# Picking out one of the crystals that contain scandium by its band gap

Let's find which of 12 crystals that contain scandium reaches a band gap of 1.8 eV, within 0.2 eV. The band gap of each candidate comes from WC in FLEUR, one at a time. We took the structures as relaxed with PBE and then ran the calculations on them.

The mean atomic mass of every candidate is known in advance, so here it is.

```
candidate	mean atomic mass (u)
CaSc2SnO6 (R3)	34
YScIn2N4 (Pmm2)	52
ScHf2V (Pmm2)	113
YScO3 (R3c)	36
ScGa2InO6 (Cm)	40
LaScAl2O6 (P-3m1)	33
ScAlBi2O6 (R3)	59
YScAl2O6 (P-3m1)	28
ScAlAs2 (R-3m)	55
La2ScAlO6 (R-3)	45
YScGa4N6 (Cm)	41
Sc3SnC (Pm-3m)	53
```

So for crystals that contain scandium, the earlier results suggest a rule: when the mean atomic mass is higher, the band gap is mostly smaller. We use that to pick candidates.

Let's begin with YScO3. Its band gap is 4.5 eV. The value is above the target, so we move to ScAlBi2O6, with its higher mean atomic mass of 59 u. It gives 1.8 eV. That meets the target of 1.8 eV within the tolerance, so this crystal is the answer. The search took two runs.